The task is to find, among 10 crystals that contain arsenic, a crystal whose volume per atom is 32.0 Å³, within 0.7 Å³. Each candidate is calculated in turn with PET-OMat-S as implemented in UPET 0.3.1. The mean atomic mass of each candidate is already known and is listed below.

| candidate | structure | mean atomic mass (u) |
|---|---|---|
| In6SbAs5 | P3m1 | 98.77 |
| AlGa2SbAs2 | I-4m2 | 73.01 |
| CdHgAsCl | P3m1 | 105.84 |
| Nb4SbAsN2 | Pc | 74.54 |
| In2AsP | Cm | 83.88 |
| Al6AsN5 | P3m1 | 25.57 |
| Ga4AsN3 | P3m1 | 49.48 |
| Cu2Ru2SbAs | P4mm | 87.65 |
| Ga2AsP | Pmn2_1 | 61.34 |
| InAsTeS2 | Imm2 | 76.29 |

The choice of the next candidate follows a tendency seen in earlier results for crystals that contain arsenic, where a higher mean atomic mass mostly goes with a larger volume per atom.

Starting with In6SbAs5, we obtain a volume per atom of 30.8 Å³. With the result below the target, we continue with CdHgAsCl, whose mean atomic mass is higher at 105.84 u. It gives 31.6 Å³. With this result, the crystal sought has been found, after two runs in total.